## Determination of the biaxial strain in its plane at which ZrPbBr6 (single layer) attains a given minimum direct gap

Calculations with r2SCAN in GPAW 26.7.0 are used to determine the biaxial strain in its plane at which the minimum direct gap of ZrPbBr6 (single layer) equals 3.024 eV, within 0.009 eV. The settings at which a calculation may be performed are restricted to -3, -1.5, 0, +1.5 and +3 %.

At 0 %, the calculation yields 3.072 eV. This is too high, and from a single run the direction of the next step cannot be known. A second run is therefore made at -3 %, giving 2.973 eV. If the last two points are joined by a straight line, the target is met at roughly -1.5 %. At -1.5 %, the nearest setting that can be used, the result is 3.026 eV. This value is accepted, as it lies within the tolerance of the target.